Screening crystals of space group Cm by maximum zone-centre phonon frequency without LO shift

Among 9 crystals of space group Cm, we want the one that reaches a maximum zone-centre phonon frequency without LO shift of 637.2 cm⁻¹, within 10.0 cm⁻¹. We compute the maximum zone-centre phonon frequency without LO shift with PET-OMAD-S in UPET, one crystal after another. The table below collects the volume per atom of each candidate, as earlier calculations give it.

| candidate | volume per atom (Å³) |
|---|---|
| YSc4InN6 | 11.899 |
| InTlN2 | 16.436 |
| Mg6Cd2SeS7 | 23.523 |
| Al2PN | 14.750 |
| AlGa2In3As6 | 25.434 |
| TaAl7CuW2 | 14.841 |
| Al4SbAs3 | 24.346 |
| Cd2Hg6SeS7 | 25.583 |
| Ti3Mo3Si5 | 14.852 |

For crystals of space group Cm, earlier results tell us something useful: when the volume per atom is larger, the maximum zone-centre phonon frequency without LO shift is mostly lower. So we let the volume per atom steer the search. First up is Al4SbAs3. It comes out at 356.2 cm⁻¹. Since we're below the target, we try Al2PN, with its smaller volume per atom of 14.750 Å³. It gives 635.4 cm⁻¹. Here we find it: this is the crystal we are after.